A maximum zone-centre phonon frequency without LO shift of 920 cm⁻¹, within 20 cm⁻¹, is the target for a search among 9 crystals of space group Pmm2. Each candidate is calculated in turn with SevenNet-0 in SevenNet 0.13.0. Earlier calculations give the mean nearest-neighbour distance of every candidate, as listed in the following table.

```
candidate   mean nearest-neighbour distance (Å)
KLiMn2O4                                   2.03
TiWO5                                      1.85
Ni7PtSi4                                   2.34
In2CuAg4Pd                                 2.85
Ti2TaNbN4                                  2.15
AlGaPN                                     2.07
AlBiAsP                                    2.52
BaHf2SnO6                                  2.17
Ni2PdPt                                    2.59
```

Earlier results for crystals of space group Pmm2 show that those with a larger mean nearest-neighbour distance mostly have a lower maximum zone-centre phonon frequency without LO shift. For crystals of space group Pmm2, this is used to guide the choice. The search starts with Ni7PtSi4, which gives 421 cm⁻¹. A smaller mean nearest-neighbour distance is sought because the last value is too low. The candidate TiWO5 (1.85 Å) is taken and gives 918 cm⁻¹. This is the crystal that was looked for. The search is concluded after two runs.